The density of SiO2 (rutile) depends on the biaxial strain in the (001) plane. The aim is a value of 4.23 g/cm³, within 0.02 g/cm³. The runs use BKS in LAMMPS 22 Jul 2025. Calculations are available only at -3, -1.5, 0, +1.5 and +3 %.

The first run is at 0 %. It gives 4.36 g/cm³.

A result that is too high calls for a change of setting. The change is chosen because stretching a crystal usually lowers its density. +1.5 % is taken next. It yields 4.27 g/cm³.

The value moved toward the target but did not reach it. A run further on, at +3 %, gives 4.18 g/cm³.

No setting meets the tolerance. The target of 4.23 g/cm³ falls between the results for +1.5 % and +3 %. These two settings are neighbours. +1.5 % comes closest, at 4.27 g/cm³. Linear interpolation puts the target at about +2.2 %.

Below, each run appears as one row. The rows follow the order in which the runs were made.

| strain (%) | density (g/cm³) |
|---|---|
| 0 | 4.36 |
| 1.5 | 4.27 |
| 3 | 4.18 |